Goal: an electron affinity of 3.97 eV, to within 0.10 eV. The candidates are 14 films with (11-20) faces. HSE06 calculations in VASP are run for one at a time. Each crystal structure was first relaxed with PBE, then used in these calculations.

From earlier calculations, we already have the band gap for each candidate:

```
candidate	crystal structure	film	band gap (eV)
Mg2AsI(11-20)	R3m	4.4 Å	2.6
Al2SbAs(11-20)	R3m	8.5 Å	1.5
Li2Zn2AsP(11-20)	R3m	8.3 Å	1.9
InCuSeS(11-20)	R3m	8.0 Å	1.2
Cd2TeSe(11-20)	P3m1	4.5 Å	2.9
ZnTe(11-20)	wurtzite	8.7 Å	2.9
KCaCO3F(11-20)	P-6m2	7.7 Å	5.4
AlInBiSb(11-20)	R3m	9.2 Å	1.1
AlInAsP(11-20)	R3m	12.4 Å	1.7
Mg2SeS(11-20)	P3m1	8.3 Å	4.0
SrMgTeSe(11-20)	R3m	6.5 Å	2.5
AlGaSbP(11-20)	P3m1	8.3 Å	1.9
ZnHgTeSe(11-20)	R3m	8.8 Å	1.8
K2BrCl(11-20)	R-3m	9.2 Å	5.1
```

For films with (11-20) faces, earlier results help. When the band gap is larger, the electron affinity is mostly smaller. The choice follows this trend.

1. We start with AlGaSbP(11-20). The result is 3.61 eV.
2. This falls short. A smaller band gap should help, so InCuSeS(11-20) is tried. Its band gap is 1.2 eV, its result 4.22 eV.
3. Draw a straight line through the last two results. It reaches the target near a band gap of 1.5 eV. The closest remaining candidate is Al2SbAs(11-20) (1.5 eV), which gives 3.94 eV.

That is close enough to 3.97 eV. The search ends after three runs.